The mean nearest-neighbour distance of B2PN (P3m1) as a function of share of P replaced by As

For B2PN (P3m1), we seek the share of P replaced by As giving a mean nearest-neighbour distance of 1.689 Å, with a tolerance of 0.002 Å, from LDA calculations carried out in VASP. Calculations are available only at 0, 33.3, 66.7 and 100 %.

At 100 %, the first calculation yields 1.710 Å. The first run sat at the edge of the available settings and exceeded the target. The search therefore moved inward to 33.3 %, where the result was 1.689 Å. This value falls within the tolerance, and no further runs are needed.